For Fe3CoTe4 (P-4m2), the density of states near the Fermi level should reach 0.795 states/eV per atom, give or take 0.010 states/eV per atom. The setting varied is the biaxial strain in the (001) plane, and each run uses rev-vdW-DF2 in VASP 6.6.1. Runs are available only at the following settings: -3, -1.5, 0, +1.5 and +3 %.

The search starts at 0 %, which gives 0.826 states/eV per atom. That is too high. One run does not show which way to go, so a second run follows at +1.5 %. It gives 0.793 states/eV per atom. That is within the tolerance of the target, so the search ends after two runs in total.